The aim here is to find which of 12 titanium vacancies has a defect formation energy of 2.87 eV within 0.30 eV, calculating the defect formation energy with r2SCAN in the unnamed plane-wave code for one candidate at a time.

Known from earlier work, the outward shift of the neighbours of each candidate appears in the table below.

<table>
<tr><th>candidate</th><th>crystal structure</th><th>defect</th><th>mean outward shift of neighbours (Å)</th></tr>
<tr><td>ThTiB4</td><td>Cmmm</td><td>Ti vacancy, cell of 23 atoms</td><td>0.04</td></tr>
<tr><td>TiSi</td><td>Cmmm</td><td>Ti vacancy, cell of 31 atoms</td><td>−0.06</td></tr>
<tr><td>ZrTi4N5</td><td>C2/m</td><td>Ti vacancy (site 1 of 2), cell of 29 atoms</td><td>0.09</td></tr>
<tr><td>Ti4HgPbC2</td><td>P-6m2</td><td>Ti vacancy (site 1 of 2), cell of 31 atoms</td><td>0.10</td></tr>
<tr><td>Ti3PbO8</td><td>Cmmm</td><td>Ti vacancy (site 1 of 2), cell of 23 atoms</td><td>0.23</td></tr>
<tr><td>TiB</td><td>Pnma</td><td>Ti vacancy, cell of 31 atoms</td><td>0.03</td></tr>
<tr><td>TiNbSiGe</td><td>Cm</td><td>Ti vacancy, cell of 31 atoms</td><td>−0.08</td></tr>
<tr><td>TiNbSi4</td><td>Amm2</td><td>Ti vacancy, cell of 29 atoms</td><td>−0.10</td></tr>
<tr><td>TiPtSi</td><td>Pnma</td><td>Ti vacancy, cell of 23 atoms</td><td>−0.02</td></tr>
<tr><td>Ti3NbO8</td><td>Cmmm</td><td>Ti vacancy (site 2 of 2), cell of 23 atoms</td><td>0.14</td></tr>
<tr><td>HfTi2CN2</td><td>Imm2</td><td>Ti vacancy (site 2 of 2), cell of 29 atoms</td><td>0.12</td></tr>
<tr><td>TiVC2</td><td>P4/mmm</td><td>Ti vacancy, cell of 31 atoms</td><td>0.02</td></tr>
</table>

Among titanium vacancies, a larger outward shift of the neighbours has mostly gone along with a higher defect formation energy in earlier results, which served as a guide in this search.

For the Ti vacancy in TiB, the first candidate, the calculated defect formation energy is 5.23 eV. Being too high, the result leads to the Ti vacancy in TiPtSi, a candidate with a smaller outward shift of the neighbours of −0.02 Å. Its calculation gives 3.11 eV. That matches 2.87 eV within the tolerance, so this crystal is the one being looked for.